The question is which of 11 crystals of three elements has a band gap of 6.396 eV, within 0.200 eV. I calculate the band gap with B3LYP in the unnamed plane-wave code, one candidate at a time. Structural relaxation was done separately, with PBE, before the calculations reported here.

I start from the mean atomic mass, which is available for all candidates:

| candidate | structure | mean atomic mass (u) |
|---|---|---|
| GdScO3 | P-3m1 | 50.04 |
| CoCO3 | R-3c | 23.79 |
| Si2N2O | Imm2 | 20.04 |
| HfSi6C7 | R3m | 30.79 |
| Al2AsP | P-4m2 | 39.96 |
| Sc2Ge2Te5 | Cm | 97.02 |
| InAgO2 | P6_3/mmc | 63.67 |
| CdSiO3 | Cm | 37.70 |
| LiNbO3 | R3c | 29.57 |
| Zr3HfO8 | P-4m2 | 48.35 |
| Si2Ge3Sn | Imm2 | 65.46 |

Earlier results for crystals of three elements show that those with a higher mean atomic mass mostly have a smaller band gap. This relation guides the choice among the candidates. Starting with Si2Ge3Sn, I obtain a band gap of 1.216 eV. That is too low, so the next candidate should have a lower mean atomic mass. I chose Si2N2O, whose mean atomic mass is 20.04 u. It gives 6.526 eV. That matches the target of 6.396 eV, and the search ends after two runs.